The task is to find a crystal with a density of 9.2 g/cm³, within 0.2 g/cm³, among 10 crystals that contain ruthenium. Each candidate is calculated separately with PBE in the unnamed plane-wave code. We know the mean atomic mass of all candidates beforehand. It is given in the table.

```
candidate             mean atomic mass (u)
RuSn3 (Cu3Au type)                     114
RuS2 (P6_3/mmc)                         55
LaRuAsO (P4/nmm)                        83
RuB5 (P6/mmm)                           26
RuS2 (Pa-3)                             55
NbRu3C (Pm-3m)                          82
K2AlRu4 (P6/mmm)                        73
Co3Ru2 (P-6m2)                          76
Fe2Ru (antifluorite)                    71
Ir2Ru3 (P-6m2)                         138
```

Earlier results for crystals that contain ruthenium show that those with a higher mean atomic mass mostly have a higher density. This trend guides the choice of the next candidate.

The first candidate is Ir2Ru3. Its density comes out as 16.2 g/cm³.

Since the value is too high, the next candidate should have a lower mean atomic mass. For K2AlRu4 (73 u), the result is 5.8 g/cm³.

The straight line through the previous two results points to a mean atomic mass of about 94 u. The nearest candidate left is LaRuAsO, whose mean atomic mass is 83 u. The result is 7.5 g/cm³.

The next candidate, RuSn3, has a higher mean atomic mass of 114 u, since the last result was too low. It gives 8.7 g/cm³.

After four runs, the search has not found the wanted crystal. The results and the guiding rule place its mean atomic mass between 114 u and 138 u, with 9.2 g/cm³ as the aim. No untried candidate falls in this interval. The nearest value came from RuSn3, with 8.7 g/cm³.